Goal: find the strain along [110] under uniaxial stress at which the mean nearest-neighbour distance of Ga2In4Sb3As3 (P-4m2) reaches 2.6726 Å, within 0.0006 Å. Calculations with PBE in VASP answer this. Runs are possible only at 0, +1, +2 and +3 %.

A first calculation at 0 % yields 2.6695 Å.

Stretching a crystal usually moves its atoms apart. With the current value too low, that points to +1 %, which gives 2.6726 Å.

With 2.6726 Å at +1 %, the search ends after two runs.